# Finding the pressure that gives Si3GeO8 (Immm) a chosen lattice parameter a

We want the lattice parameter a of Si3GeO8 (Immm) at 5.549 Å, within 0.001 Å. Calculations with rigid-ion Morse in LAMMPS tell us which pressure achieves this. The answer has to come from a fixed set of settings, because runs are possible only at 0, 2, 4, 6 and 8 GPa.

A first calculation at 6 GPa gives 5.542 Å. The value so far is too low. Since pressure usually shortens the lattice parameters, we move to 4 GPa, which gives 5.549 Å. The result matches 5.549 Å within the tolerance, which ends the search.